For Ti3MoN2 (Imm2), the task is to locate the strain along [001] under uniaxial stress that gives a mean nearest-neighbour distance of 2.0275 Å, with a tolerance of 0.0020 Å. The runs are done with PBEsol in CP2K 2026.2. The calculations can only be run at the following settings: -1.5, 0, +1.5 and +3 %.

We start at -1.5 % and obtain 2.0005 Å. As stretching a crystal usually moves its atoms apart, and the present value is too low, the search moves towards 0 %. With this setting we obtain 2.0131 Å.

A linear estimate based on the last two runs places the target at roughly +1.7 %. At +1.5 %, the closest setting we can use, the result is 2.0261 Å. The result therefore meets the target of 2.0275 Å within the tolerance, and we end the search.